Calculations with PBE+D4 in CP2K 2026.2 are used to find the pressure at which the minimum direct gap of Zn5SeS4 (R3m) comes to 2.116 eV, to within 0.020 eV. Structural relaxation had been performed separately, with PBEsol, before the values reported here were computed. Calculations are available only at 0, 3, 6 and 12 GPa.

A first calculation at 0 GPa yields 1.633 eV. A value that is too low at the very edge of the range leaves only one direction open. Accordingly, 3 GPa is tried next, with a result of 1.773 eV.

The last two results, joined by a straight line, point to about 10.4 GPa. The nearest available setting is used, at 12 GPa, and gives 2.109 eV. This lies within the tolerance, and no further runs are required.

For reference, all runs are collected in the table below in chronological order.

| pressure (GPa) | minimum direct gap (eV) |
|---|---|
| 0 | 1.633 |
| 3 | 1.773 |
| 12 | 2.109 |